Here we want to know what pressure brings the volume per atom of TaNbCN (Cm) to 11.191 Å³, within a tolerance of 0.010 Å³. Each step is a calculation with PBE using SIESTA 5.4.2. For this question, the allowed settings are 0, 1.5, 3, 4.5 and 6 GPa. A run at any other setting is not possible.

The first calculation, at 0 GPa, gives 11.247 Å³. So far the value is too high. Since pressure lowers the volume per atom, the next setting should lie on the side this points to, so we try 3 GPa. It gives 11.140 Å³. Using a straight line through the two latest results, the estimate is about 1.6 GPa. The closest setting we can use is 1.5 GPa, and it yields 11.193 Å³. That is within the tolerance of the target, so the search is finished.